Screening crystals that contain bismuth by band gap

The task: among 13 crystals that contain bismuth, find one with a band gap of 4.051 eV, within 0.100 eV. Each candidate is calculated in turn with HSE06@PBE in GPAW. Before these calculations, the crystal structures had been relaxed with another method, PBE+D3(BJ).

The table lists the known mean atomic mass of each candidate:

| candidate | structure | mean atomic mass (u) |
|---|---|---|
| BiSbS2I2 | Pmc2_1 | 108 |
| BiBrO | P4/nmm | 102 |
| Bi2Sb6Te6SeS5 | Pm | 108 |
| Bi4SeS3Cl4 | Pm | 96 |
| Bi2Sb2TeSe4S | Pm | 114 |
| Bi4Sb4Te6Se3S3 | Pm | 121 |
| Hg3Bi2S2Cl8 | C2/m | 91 |
| AlBiO3 | R-3 | 57 |
| Bi4Se3S3 | C2/m | 117 |
| Bi2Te2Se | R3m | 150 |
| Bi2Sb2Te3S3 | C2/m | 114 |
| CaBiS2F | P4/nmm | 66 |
| TaBiCl8 | P2 | 67 |

Earlier results for crystals that contain bismuth show a trend. Those with a higher mean atomic mass mostly have a smaller band gap. This guides the choice.

We start with Bi2Sb6Te6SeS5. The result is 0.862 eV. Too low. We move to a lower mean atomic mass and pick AlBiO3 (57 u). The result is 4.079 eV. That is close enough to 4.051 eV. The search ends after two runs.